### Finding a target elastic constant C11 among crystals of space group P3m1 that contain sulfur

Among 10 crystals of space group P3m1 that contain sulfur, I searched for the one whose elastic constant C11 is 57.8 GPa, with a tolerance of 3.0 GPa. I calculated the elastic constant C11 for each candidate in turn using PET-OMat-S+D3(BJ) in UPET. I started from earlier calculations of the formation energy, which I collected for all candidates in this table:

```
candidate	formation energy (eV/atom)
HfSnS4	-1.12
MgZn2SeS2	-0.99
Zr3HfSe7S	-1.39
Sn4Se3S5	-0.47
TiSn3SeS7	-0.71
Zn3CdTe2SeS	-0.47
CdHgTeS	-0.26
Hf3SeS5	-1.64
In8Te3Se3S2	-0.41
Al2In2Se3S	-0.59
```

Since earlier results for crystals of space group P3m1 that contain sulfur show that a higher formation energy mostly means a lower elastic constant C11, I used the formation energy to decide where to look next.

1. I began the search with Zr3HfSe7S and obtained 116.1 GPa.
2. This was too high, so I chose a crystal with a higher formation energy next: Sn4Se3S5, whose formation energy is -0.47 eV/atom. It gave 111.1 GPa.
3. To bring the result down, I went to CdHgTeS, which has a higher formation energy (-0.26 eV/atom). Its result was 59.3 GPa.

I took this crystal as the answer, having made three runs.